Target: volume per atom of GaIn3As2N2 (P-4m2) at 19.887 Å³ ± 0.030 Å³. Variable: biaxial strain in the (100) plane. Method PBEsol, program unnamed. Runs are available only at -2, -1, 0, +1 and +2 %.

At -2 %: 19.507 Å³. Value so far is too low. Since stretching a crystal usually gives it more volume, the next setting is 0 %, which gives 19.873 Å³. That meets the tolerance. No further runs needed.